### Which of the crystals that contain yttrium has the band gap we want

Out of 9 crystals that contain yttrium, which one has a band gap of 0.49 eV, within 0.10 eV? We calculate band gap one candidate at a time with WC in FLEUR. The structures themselves were relaxed beforehand with PBEsol. The table below gives the mean atomic mass for all candidates, known in advance.

| candidate | structure | mean atomic mass (u) |
|---|---|---|
| LaYRu6Sn4 | P6/mmm | 109 |
| YAu | CsCl type | 143 |
| Y2AlN3 | P-3m1 | 41 |
| Ba2YNbO6 | Fm-3m | 55 |
| YAlO3 | R-3 | 33 |
| YScAlN3 | P3m1 | 34 |
| YBi2ClO4 | P4/mmm | 76 |
| Y2CdSe4 | spinel | 87 |
| YScInN3 | P2/m | 48 |

Looking at earlier results for crystals that contain yttrium, we see that a higher mean atomic mass usually comes with a smaller band gap. That tells us where to look.

The first candidate is YBi2ClO4, which gives 1.31 eV. Too high. Next is Y2CdSe4, whose mean atomic mass is higher at 87 u, and it gives 0.49 eV. Y2CdSe4 works, with 0.49 eV. We needed two runs to find it.